## Picking a crystal by its ionisation energy among films with (0001) faces

Take 10 films with (0001) faces. We're looking for an ionisation energy of 6.128 eV, to within 0.100 eV. We compute one candidate at a time, with PBE in GPAW. One thing to know: the crystal structures came from an earlier relaxation with PBEsol.

Each candidate has a known band gap from earlier calculations. They are listed below.

| candidate | crystal structure | film | band gap (eV) |
|---|---|---|---|
| Na3Bi(0001) | P6_3/mmc | 9.6 Å | 0.153 |
| SiO2(0001) | P3_121 | 12.7 Å | 3.855 |
| Si15P2N18(0001) | – | 7 Å, P at the surface | 1.373 |
| GaInO3(0001) | R-3 | 18.8 Å | 1.810 |
| Sb(0001) | R-3m | 3.7 Å | 0.975 |
| Al3GaO6(0001) | – | 9 Å, Ga at the surface | 3.962 |
| Si5Se2O8(0001) | – | 9 Å, Se at the surface | 2.438 |
| Si15Sb2N18(0001) | – | 7 Å, Sb at the surface | 1.533 |
| Si2SeO3(0001) | – | 7 Å, Se at the surface | 2.533 |
| Ba9Sc2GaN9(0001) | – | 8 Å, Sc at the surface | 0.402 |

Here is a useful trend. Among films with (0001) faces, when the band gap is larger, the ionisation energy is mostly higher too. Earlier results show this. We follow it.

For Na3Bi(0001), the ionisation energy is 2.832 eV. That's our starting point.

Below target. Next is Si2SeO3(0001), whose band gap is larger, at 2.533 eV. We get 6.118 eV.

That is close enough to 6.128 eV. We are done after two runs.